Which of 11 crystals of three elements has a maximum atomic spin moment of 3.20 μB, within 0.10 μB? Candidates were calculated one after another with PBE+U in VASP 6.6.1.

Values of the volume per atom from earlier calculations are available for all candidates and are collected in the table below.

| candidate | structure | volume per atom (Å³) |
|---|---|---|
| CsCo3F10 | Pma2 | 13.4 |
| Eu3FeC3 | P6_3/m | 19.8 |
| Eu3Ga2P4 | C2/c | 24.6 |
| KFe3F10 | Pma2 | 13.2 |
| GdAl12Pb16 | I-43m | 26.4 |
| Ca4Fe9O17 | C2 | 12.2 |
| Li4EuPt | Pmma | 20.7 |
| Mn11ZnO16 | C2 | 11.7 |
| Ba2MnF6 | Cmce | 18.5 |
| EuMg2Cu9 | P6_3/mmc | 15.3 |
| EuFe6Sn6 | Cmcm | 17.9 |

Among crystals of three elements, a larger volume per atom has mostly gone with a larger maximum atomic spin moment in earlier results. The search was guided by this relation.

1. With Ba2MnF6 as the first candidate, the maximum atomic spin moment is 4.66 μB.
2. With the value above the target, we turned to CsCo3F10, whose volume per atom is smaller at 13.4 Å³, giving 3.22 μB.

With this result within the tolerance, the crystal meets the target of 3.20 μB, and no further candidates were examined.